In this example we had 11 crystals of space group Pm and wanted to find one with a longitudinal speed of sound of 3.95 km/s, within 0.10 km/s. We calculated the longitudinal speed of sound with MACE-MPA-0 in MACE, one candidate at a time.

For each candidate, the volume per atom was available from earlier calculations, and we gathered these values into the table below.

```json
[
  {"candidate": "Zr3Nb2Cr3N8", "volume per atom (Å³)": 10.5},
  {"candidate": "GeSn2N4", "volume per atom (Å³)": 15.6},
  {"candidate": "HfTiMo2N2", "volume per atom (Å³)": 12.7},
  {"candidate": "Cd3Ni2Ag2Sn3", "volume per atom (Å³)": 20.6},
  {"candidate": "CaHfTiPbO6", "volume per atom (Å³)": 13.4},
  {"candidate": "AlIn5SbAs5", "volume per atom (Å³)": 29.6},
  {"candidate": "AlBSbAs", "volume per atom (Å³)": 20.9},
  {"candidate": "Ni2Pt2Si3Ge", "volume per atom (Å³)": 14.2},
  {"candidate": "LuYAl2O6", "volume per atom (Å³)": 11.7},
  {"candidate": "CrInH2O4", "volume per atom (Å³)": 9.2},
  {"candidate": "Cd2GeSnAsP3", "volume per atom (Å³)": 25.9}
]
```

Among crystals of space group Pm, a larger volume per atom had mostly gone together with a lower longitudinal speed of sound in earlier results. This pattern helped us decide which candidate to try.

As the first candidate we took CrInH2O4. The result was 6.76 km/s.

The result was above the target. We therefore picked Cd2GeSnAsP3, with a larger volume per atom of 25.9 Å³, and got 3.94 km/s.

The value lay within the tolerance, so this crystal was the one, and the search was complete after two runs.